## Minimum direct gap among crystals of space group Pm that contain sulfur

The aim is to find, among 10 crystals of space group Pm that contain sulfur, one with a minimum direct gap of 1.635 eV within 0.060 eV. Candidates are calculated one after the other with LDA in GPAW. The crystal structures were relaxed beforehand with PBEsol. The known mean atomic mass of the candidates is as follows.

```
candidate      mean atomic mass (u)
Zr3HfS8                          59
Ta3VS10                          65
BaPbC2S2N2Cl2                    53
Zn8Cd2TeSeS8                     61
Mg2ZnCdS4                        44
Al2In2SeS3                       57
K2S2ClO4F                        26
Mg2Zn2Te3S                       74
Pb6Te2Se3S                      147
Cd2SeS                           84
```

Earlier results for crystals of space group Pm that contain sulfur show that those with a higher mean atomic mass mostly have a smaller minimum direct gap. This trend guides the choice of candidates.

For the first candidate, Zr3HfS8, the minimum direct gap comes out as 0.963 eV. This lies below the target. With its lower mean atomic mass of 26 u, K2S2ClO4F is calculated next and gives 1.779 eV. From a straight line through the two latest results, the target corresponds to a mean atomic mass of roughly 32 u. Among the remaining crystals, Mg2ZnCdS4 (44 u) is closest. Its result is 1.875 eV. Contrary to the rule of thumb, Mg2ZnCdS4 lies further from the target. The mean atomic mass alone does not decide the result, and the search goes on. Being above the target, this calls for a higher mean atomic mass. BaPbC2S2N2Cl2, at 53 u, gives 2.809 eV. Against the rule of thumb, the value for BaPbC2S2N2Cl2 departs from the target. The mean atomic mass is therefore only a partial guide, and the search continues. Being above the target, this calls for a higher mean atomic mass. Al2In2SeS3, at 57 u, gives 1.672 eV. This result lies within the tolerance, so this crystal is the one looked for.